Aim: among 12 crystals of space group P4_2/mnm, find one with a density of states near the Fermi level of 0.55 states/eV per atom, within 0.02 states/eV per atom. Candidates are calculated one by one with r2SCAN in VASP. Each candidate's mean atomic mass is known beforehand and listed below.

<table>
<tr><th>candidate</th><th>mean atomic mass (u)</th></tr>
<tr><td>TaO2</td><td>71</td></tr>
<tr><td>SbO2</td><td>51</td></tr>
<tr><td>WSe2</td><td>114</td></tr>
<tr><td>BiO2</td><td>80</td></tr>
<tr><td>WS2</td><td>83</td></tr>
<tr><td>TiSe2</td><td>69</td></tr>
<tr><td>NbO2</td><td>42</td></tr>
<tr><td>RuO2</td><td>44</td></tr>
<tr><td>AsO2</td><td>36</td></tr>
<tr><td>Be</td><td>9</td></tr>
<tr><td>MoO2</td><td>43</td></tr>
<tr><td>TiS2</td><td>37</td></tr>
</table>

The choice is guided by earlier results for crystals of space group P4_2/mnm: a higher mean atomic mass has mostly come with a higher density of states near the Fermi level.

1. Starting with TiSe2, the calculated density of states near the Fermi level is 0.13 states/eV per atom.
2. The result is too low. Next comes WSe2, whose mean atomic mass is higher (114 u). It gives 0.64 states/eV per atom.
3. The result is too high. Next comes WS2, whose mean atomic mass is lower (83 u). It gives 0.56 states/eV per atom.

WS2 gives 0.56 states/eV per atom and meets the target, after three runs.